A net spin moment per atom of 0.892 μB, within 0.060 μB, is sought among 11 films with (11-20) faces. The net spin moment per atom of each candidate is obtained separately from a PBEsol calculation in Quantum ESPRESSO 7.5.

For each candidate the mean nearest-neighbour distance is already known from earlier calculations, and these values are collected in the following table.

```
candidate       crystal structure   film  mean nearest-neighbour distance (Å)
FePt(11-20)                  R-3m  5.4 Å                                 2.53
TiCrSb2(11-20)              P-3m1  6.1 Å                                 2.68
Al3Co(11-20)                 R-3m  4.2 Å                                 2.46
MnBi(11-20)             NiAs type  4.2 Å                                 2.72
CoAg(11-20)               WC type  9.3 Å                                 2.45
FePd(11-20)                  R-3m  5.3 Å                                 2.49
CoPtO2(11-20)                R-3m  7.0 Å                                 1.88
FeTe(11-20)             NiAs type  6.0 Å                                 2.53
CoPdO2(11-20)                R-3m  4.2 Å                                 1.86
CrN(11-20)               P6_3/mmc  5.3 Å                                 1.88
CoCuPt(11-20)                P3m1  4.0 Å                                 2.42
```

Among films with (11-20) faces, a larger mean nearest-neighbour distance has generally gone together with a larger net spin moment per atom in earlier results, which helps to decide which candidate to try. The search opens with MnBi(11-20), for which the result is 1.651 μB. As the result is too high, the search moves to a smaller mean nearest-neighbour distance and takes CoAg(11-20) (2.45 Å), which comes out at 0.906 μB. The value is close enough to the target of 0.892 μB, so the search ends with this crystal.